### Which of the crystals of space group Amm2 reaches a given minimum direct gap

The question here is which of 10 crystals of space group Amm2 reaches a minimum direct gap of 3.8 eV, within 0.2 eV. Candidates are calculated one after the other with r2SCAN, using VASP 6.6.1. For each candidate, the mean nearest-neighbour distance is already known from previous calculations. These values are listed below.

```
candidate,mean nearest-neighbour distance (Å)
Zr3HfS8,2.5320
Zr3HfO8,2.0682
SrCa2Ti3O9,2.0159
K2PtI3Br,2.8073
SrTi2SnO6,1.9802
Zr3HfSe8,2.6676
HfPbO3,2.1012
K6SbPTe8,2.9331
In4As3P,2.6040
NaLiMg2F6,1.9986
```

Within crystals of space group Amm2, previous results show an opposite trend between the two properties: as the mean nearest-neighbour distance increases, the minimum direct gap mostly decreases. The next candidate is chosen with this in mind.

1. The first candidate is Zr3HfS8, and its minimum direct gap comes out as 1.3 eV.
2. To bring the result up, the search picks a crystal with a smaller mean nearest-neighbour distance: HfPbO3 (2.1012 Å). It gives 3.3 eV.
3. Drawing a straight line through the last two points gives a mean nearest-neighbour distance of roughly 1.9935 Å for the target, and the nearest remaining candidate, NaLiMg2F6 (1.9986 Å), yields 8.2 eV.
4. A linear estimate from the last two results places the target near a mean nearest-neighbour distance of 2.0907 Å. The closest remaining candidate is Zr3HfO8, at 2.0682 Å. It gives 4.8 eV.

The search ends here without a match. Judging by the results so far and by the rule that guided the search, the wanted crystal should have a mean nearest-neighbour distance between 2.0682 Å and 2.1012 Å, but none of the untried candidates lies in that range. The closest result was that of HfPbO3, at 3.3 eV.